This search looks for the biaxial strain in the (001) plane at which the minimum direct gap of ZrTi2Pb3O9 (P4mm) equals 1.882 eV within 0.020 eV. Each run is a PBEsol calculation in GPAW. In this workflow I am limited to the settings -1, 0, +1 and +2 %.

The run at +2 % comes first and gives 1.789 eV. Run one was made at the extreme setting and fell short of the target. With the remaining settings all on one side, 0 % came next. Its result was 1.998 eV. Drawing a straight line through the last two points, I expect the target at about +1.1 %. The run at +1 %, the nearest setting, gives 1.873 eV. The search is complete after three runs, as the result falls within the tolerance.

For reference, here are all the runs from this workflow in the order in which they were carried out.

```
strain (%)  minimum direct gap (eV)
2                             1.789
0                             1.998
1                             1.873
```